Looking through crystals that contain chlorine for the right mean nearest-neighbour distance

The question was which of these 12 crystals that contain chlorine reaches a mean nearest-neighbour distance of 2.51 Å, give or take 0.03 Å. I worked through them one by one with PBEsol in VASP 6.6.1.

These are the candidates, each with its known mean atomic mass:

| candidate | mean atomic mass (u) |
|---|---|
| Li2BrCl (Pmc2_1) | 32 |
| Li2PtCl6 (Fm-3m) | 47 |
| Rb2Ca2BrCl5 (Cmmm) | 51 |
| RbCl (CsCl type) | 60 |
| Cs3NaCl4 (Pm-3m) | 70 |
| Au4BrCl3 (P4/mmm) | 122 |
| CuAgCl2 (P4/mmm) | 61 |
| Sc2PCl3 (P4/mmm) | 38 |
| LaCl3 (P6_3/m) | 61 |
| KSn2PCl6 (P4/mmm) | 52 |
| Li3WCl6 (Fm-3m) | 42 |
| BaCaCl2F2 (R3m) | 48 |

The choice was guided by earlier results on crystals that contain chlorine: those with a higher mean atomic mass mostly also have a larger mean nearest-neighbour distance.

The first candidate was KSn2PCl6. Its mean nearest-neighbour distance is 2.86 Å.

The result exceeded the target, and a candidate with a lower mean atomic mass was chosen, Li2BrCl at 32 u. This gave 2.39 Å.

A linear estimate from the two latest results gives a mean atomic mass near 37 u. I picked Sc2PCl3, whose mean atomic mass of 38 u is closest, and found 2.51 Å.

So this one fits, and I did not need to look further.